At which share of S replaced by Se does the volume per atom of CdS (zinc blende) reach 29.021 Å³, to within 0.200 Å³? Calculations with SevenNet-0 in SevenNet 0.13.0 answer this. The available settings are 0, 25, 50, 75 and 100 %, and no others.

The first run, at 25 %, gives 27.163 Å³. The value is below the target. With only one run the direction is unclear, so 0 % is tried next, giving 26.225 Å³. A straight line through the two latest points meets the target at roughly 75 %. Next is 75 %, the nearest available, giving 29.005 Å³. That meets the target of 29.021 Å³ within the tolerance, so no further runs are needed.